The task is to find which of 16 crystals that contain barium has a formation energy of −1.4668 eV/atom, within 0.0800 eV/atom. The formation energy is calculated for one candidate at a time with r2SCAN+D3(BJ)-ATM in the unnamed code.

Values of mean nearest-neighbour distance for each candidate, from earlier calculations, are listed below.

\begin{tabular}{lr}
\hline
candidate & mean nearest-neighbour distance (Å) \\
\hline
Ba2TaAlO6 (Fm-3m) & 2.14 \\
BaSrO2 (P4/mmm) & 2.68 \\
BaTiAl2O6 (R32) & 1.92 \\
Ba6NO3F2 (C2/m) & 2.72 \\
BaCaHf2O6 (I-42m) & 2.19 \\
Ba2TaBiO6 (R-3) & 2.17 \\
Ba2TaAlO6 (P4/mmm) & 2.13 \\
BaZrAl2O6 (R32) & 1.99 \\
BaHfAl2O6 (R32) & 1.99 \\
Ba2ScTaO6 (Fm-3m) & 2.19 \\
Ba3Hf2Te7 (I4/mmm) & 3.00 \\
Ba2NbBiO6 (P4/mmm) & 2.25 \\
BaCaHfSnO6 (I-4) & 2.17 \\
BaCaSn2O6 (I-42m) & 2.17 \\
Ba3Ti2SnO9 (Cmmm) & 2.15 \\
Ba3Zr2Te7 (I4/mmm) & 3.02 \\
\hline
\end{tabular}

Among crystals that contain barium, a larger mean nearest-neighbour distance has mostly been found together with a higher formation energy in earlier results. This trend is used to select candidates. First run: BaSrO2, with a formation energy of −2.8731 eV/atom. Since the value is below the target, Ba3Zr2Te7 is chosen next for its larger mean nearest-neighbour distance of 3.02 Å. It yields −1.4719 eV/atom. The crystal therefore matches the target, and no further candidates are needed.